Adjustment of biaxial strain in the (0001) plane to set the volume per atom of HfSe2 (CdI2 type)

Calculations with PBE+D3(BJ) in VASP 6.6.1 were used to find the biaxial strain in the (0001) plane giving HfSe2 (CdI2 type) a volume per atom of 24.032 Å³, within 0.060 Å³. The set of settings was fixed in advance at -1.6, -0.8, 0, +0.8 and +1.6 %, so runs could be made at these values only.

The run at 0 % came first and gave 24.219 Å³. The value so far was too high. Since stretching a crystal usually gives it more volume, the next run used −1.6 %, which gave 23.589 Å³.

From the last two runs, a linear estimate pointed to about −0.47 %. At −0.8 %, the nearest setting available, the result was 23.905 Å³. Neither −0.8 % nor 0 %, adjacent among the available settings, gave a result within the tolerance, although 24.032 Å³ lay between their results. Interpolating linearly between the two suggested about −0.48 %. The better result came from −0.8 %, with 23.905 Å³.